Screening crystals of space group I-42m by effective hole mass

Goal: among 12 crystals of space group I-42m, find one with an effective hole mass of 0.47 mₑ, within 0.07 mₑ. Effective hole mass is calculated one candidate at a time with r2SCAN in VASP.

For each candidate, band gap is already known from earlier calculations:

```
candidate   band gap (eV)
MgZn2CdS4            2.62
Hf2TiSnO8            2.73
Be3CdO4              3.61
ZrHf2TiO8            3.80
MgAl2Se4             2.69
KLaHf2O6             4.58
MgCu2GeSe4           0.45
Na2SrSnS4            2.96
SrZrAl2O6            3.24
Ga2CdSiAs4           0.78
B4SbP3               1.17
ZnIn2Te4             1.07
```

Earlier results on crystals of space group I-42m show a trend: where band gap is larger, effective hole mass is mostly larger. Candidates are chosen with this in mind. Starting point ZrHf2TiO8, result 1.64 mₑ. This is too high, so a crystal with a smaller band gap comes next: ZnIn2Te4, whose band gap is 1.07 eV. It gives 0.24 mₑ. A straight line through the last two results puts the target at a band gap of about 1.52 eV. Closest remaining: B4SbP3 (1.17 eV), giving 0.26 mₑ. The result is below target, so MgZn2CdS4, with a larger band gap of 2.62 eV, is next. It gives 0.49 mₑ. That matches the target of 0.47 mₑ, so this crystal is the answer. Search closed after four runs.